For GaAs (wurtzite), the share of As replaced by Sb was sought at which the calculated mean nearest-neighbour distance equals 2.55 Å within 0.01 Å. All runs used PBEsol in the unnamed code. Only the settings 0, 25, 50, 75 and 100 % were accessible in the calculations.

A value of 2.47 Å is obtained in the first run, at 25 %. Because the value is too low and one point alone gives no direction, the next run is placed at 0 %. It yields 2.45 Å.

Because the previous change moved the result away from the target, the setting is taken to the opposite side, 75 %, giving 2.55 Å. This lies within the tolerance, so the search ends here.